Searching crystals that contain indium for a set volume per atom

The task was to find, among 13 crystals that contain indium, one whose volume per atom was 28.18 Å³ within 0.60 Å³. Candidates were calculated one at a time with PBE in GPAW 26.7.0.

For guidance, the mean atomic mass was already available for every candidate, as listed.

| candidate | mean atomic mass (u) |
|---|---|
| InSb (Immm) | 118 |
| ScZnInC2 (P-4m2) | 50 |
| In2CuAgSe2S2 (P-4) | 78 |
| ScAl2InN4 (P4mm) | 34 |
| AgInTe2 (I-42d) | 119 |
| In2H2ClF3 (Fmmm) | 41 |
| Al3In3Co2Au2 (Pm) | 94 |
| GaInAs2 (P-4m2) | 84 |
| ZnIn2Se4 (I-4) | 87 |
| AlInNi2 (P4/mmm) | 65 |
| AlGa2InSb3As (Cm) | 90 |
| AlInSbAs (Pmn2_1) | 85 |
| Nb2InCoS2 (Pm) | 71 |

Among crystals that contain indium, earlier results had shown that the volume per atom was mostly larger where the mean atomic mass was higher. We used this to pick candidates.

First, Al3In3Co2Au2 was calculated and gave 18.04 Å³.

Too low: the next choice was AgInTe2, whose mean atomic mass was higher at 119 u. The result was 34.74 Å³.

Following a straight line through the last two points to a mean atomic mass of about 109 u, we chose InSb (118 u). The result was 27.90 Å³.

It met the target of 28.18 Å³, so no further crystals were examined.